The question was at which biaxial strain in the (100) plane the density of TiWO5 (Amm2) comes to 5.37 g/cm³, within 0.01 g/cm³. I answered it by calculations with MACE-MPA-0 in MACE 0.3.16. The calculations can only be carried out at -0.75, 0, +0.75 and +1.5 %, so the answer is limited to these settings.

The first run, at 0 %, gave 5.45 g/cm³.

It is known that stretching a crystal usually lowers its density. As the value was too high, the next run used +0.75 %, and the result was 5.37 g/cm³. With this result the target is met within the tolerance, after two runs.